I want the electronic permittivity of Cu2B2SeS3 (C2) to come to 8.055, within 0.002, and I search for the biaxial strain in the (001) plane that achieves this with r2SCAN calculations in the unnamed plane-wave code. Runs are available at -2, -1, 0, +1 and +2 % and at no other setting.

I begin with 0 %, which yields 8.079. Too high, but from one point I do not know which way to move. A second run at −2 % gives 8.181.

That step moved away from the target, so I switch to the other side, at +2 %. It gives 8.049. 0 % and +2 % enclose the target, so +1 % comes next. It gives 8.055. This meets the target of 8.055 within the tolerance, and the search stops.